The task is to find the pressure at which ScGa2InO6 (P3m1) has a band gap of 3.720 eV, within 0.010 eV, using HSEsol in VASP 6.6.1. Relaxation of the structures was done separately, with PBEsol. The choice is limited to 0, 2, 4 and 6 GPa, since runs are possible only there.

Starting at 0 GPa, the value is 3.543 eV. Too low at the end of the range: the first run leaves only one side to search. Running 2 GPa next gives 3.632 eV.

The last two runs, joined by a straight line, point to about 4.0 GPa. At 4 GPa, the nearest available setting, the value is 3.717 eV. The result is within the tolerance, and no further run is needed.